Searching crystals of two elements for a target density

We look for a crystal with a density of 12.1 g/cm³, give or take 0.4 g/cm³, among 13 crystals of two elements. The density is computed for one candidate after another, with PBE in VASP 6.6.1. We already have the mean atomic mass for all candidates, as listed below.

| candidate | mean atomic mass (u) |
|---|---|
| Hf3Be (P6_3/mmc) | 136.12 |
| MoSb (zinc blende) | 108.86 |
| CsOs2 (F-43m) | 171.12 |
| RbH (rock salt) | 43.24 |
| TiC (Pm-3m) | 29.94 |
| MgRe (Fd-3m) | 105.26 |
| BF (Cmme) | 14.90 |
| InO2 (P4/mmm) | 48.94 |
| CaO (I4_1md) | 28.04 |
| AlO (Pm-3m) | 21.49 |
| TaSi2 (Pm) | 79.04 |
| Ga4O (Pm-3m) | 58.98 |
| Sr3W4 (Pm-3m) | 142.60 |

For crystals of two elements, earlier calculations suggest that the mean atomic mass and the density tend to rise together: a higher mean atomic mass mostly means a higher density. That guides which candidate to try.

To start, we calculate MgRe and get 11.2 g/cm³. That is too low, so a crystal with a higher mean atomic mass is next: MoSb, whose mean atomic mass is 108.86 u. It gives 6.3 g/cm³. This time the rule of thumb did not hold: MoSb took us further from the target. So the mean atomic mass is not all that matters here. The search goes on. A higher mean atomic mass should bring the value up, so CsOs2 is chosen, with 171.12 u. Its result is 12.2 g/cm³. So this is the one, and no further candidates need checking.